# Screening crystals that contain titanium for a crystal with a given volume per atom

This section identifies a crystal among 12 crystals that contain titanium whose volume per atom equals 16.29 Å³ within 0.20 Å³. Each candidate is calculated in turn with TPSS in VASP. All candidates come with a known mean atomic mass, given in the following table.

```
candidate          structure  mean atomic mass (u)
Ti2Nb2CN3               Cmmm                 41.95
Ti3TaSi4                Pmmm                 54.61
HfTiSiGe                  Pm                 81.77
TiSi                    Cmmm                 37.98
TiSO5                   Pnma                 22.85
Ti2Ni           antifluorite                 51.48
BaCaZrTiO6             F-43m                 41.25
HfTiSn2O6              Fm-3m                 55.98
TiO2                P4_2/mnm                 26.62
CaTiO3      cubic perovskite                 27.19
TiAl2W                  Pmmm                 71.42
TiVIrMo                F-43m                 96.74
```

For crystals that contain titanium, a higher mean atomic mass mostly goes with a larger volume per atom in earlier results. We use this trend to choose the next candidate. We start with Ti3TaSi4 and obtain a volume per atom of 14.59 Å³. A higher mean atomic mass should raise the result, so we calculate TiAl2W, with 71.42 u, and find 15.47 Å³. From a straight line through the two most recent results, the target corresponds to a mean atomic mass of about 87.08 u. The closest remaining crystal is HfTiSiGe (81.77 u), with a result of 16.47 Å³. This crystal fulfils the criterion, which concludes the search.